The task is to find the pressure at which the lattice parameter a of GeC (wurtzite) reaches 3.2074 Å, within 0.0020 Å. Calculations with PBEsol in GPAW 26.7.0 answer it. The search is limited to 0, 1.5, 3 and 4.5 GPa. Runs cannot be made at any other setting.

The first run is at 0 GPa. It gives 3.2284 Å.

The value so far is too high. It is known that pressure usually shortens the lattice parameters. The next setting is therefore 3 GPa. It gives 3.2120 Å.

The last two runs suggest, on a straight line, a setting of about 3.8 GPa. The nearest available one is 4.5 GPa. At 4.5 GPa, the value is 3.2043 Å.

3 GPa and 4.5 GPa are neighbouring settings. The target of 3.2074 Å lies between their results. Neither result is within the tolerance. The closest is 4.5 GPa, at 3.2043 Å. A straight line between the two results reaches the target at about 3.9 GPa.

The following table gathers every run from the text. Each appears in the order it was made.

```
pressure (GPa)   a (Å)
0               3.2284
3               3.2120
4.5             3.2043
```